The aim is to find the pressure at which the net spin moment per atom of SrZrFe2O6 (P4/mmm) reaches 0.389 μB, within 0.006 μB. This is determined from PBEsol calculations in SIESTA. No runs can be made at settings other than 0, 4, 8, 12 and 16 GPa.

The initial run is at 4 GPa. It gives 0.435 μB.

The value is too high. A single run gives no direction, so a second run follows at 8 GPa, giving 0.408 μB.

A linear estimate based on the last two runs gives roughly 10.8 GPa. The next run uses 12 GPa, nearest to that, and yields 0.376 μB.

The target of 0.389 μB lies between the results for the neighbouring settings 8 GPa and 12 GPa. Neither result is within the tolerance, so the search ends without a match. The closest is 12 GPa at 0.376 μB, and linear interpolation places the target near 10.4 GPa.

For reference, all runs are tabulated below in the order of execution.

```
pressure (GPa)  net moment per atom (μB)
4                                  0.435
8                                  0.408
12                                 0.376
```